**Setting the Fermi velocity of Fe (bcc) by varying the biaxial strain in the (110) plane**

At which biaxial strain in the (110) plane does the Fermi velocity of Fe (bcc) reach 4.064 ×10⁵ m/s, within 0.007 ×10⁵ m/s? Calculations with PBEsol in VASP 6.6.1 answer this. Runs can only be done at 0, +1, +2 and +3 %. Nothing in between is available.

A first run at +1 % gives a value of 4.110 ×10⁵ m/s. This is too high, and a single run does not show which way to go. A second run at +3 % gives 4.037 ×10⁵ m/s. The linear estimate from the last two runs puts the target near +2.3 %. We run at +2 %, the closest setting, and obtain 4.066 ×10⁵ m/s. The target of 4.064 ×10⁵ m/s is met within the tolerance, and the search finishes after three runs.